## Finding the biaxial strain in the (010) plane that gives SnSiO4 (Cmmm) a chosen volume per atom

The aim is to find the biaxial strain in the (010) plane at which SnSiO4 (Cmmm) has a volume per atom of 9.99 Å³, to within 0.01 Å³. Each trial setting is calculated with r2SCAN+rVV10 using VASP. Runs are available at 0, +0.5, +1 and +1.5 % and at no other settings.

We begin at 0 % and obtain 9.82 Å³. The value obtained so far is too low. Since stretching a crystal usually gives it more volume, the next run uses +0.5 %, which gives 9.90 Å³. Drawing a straight line through the last two points puts the target near +1.06 %. We run the closest available setting, +1 %, and obtain 9.99 Å³. This is within the tolerance, so the search is complete.

The following table gathers the runs described above, kept in the order in which they were done.

| strain (%) | volume per atom (Å³) |
|---|---|
| 0 | 9.82 |
| 0.5 | 9.90 |
| 1 | 9.99 |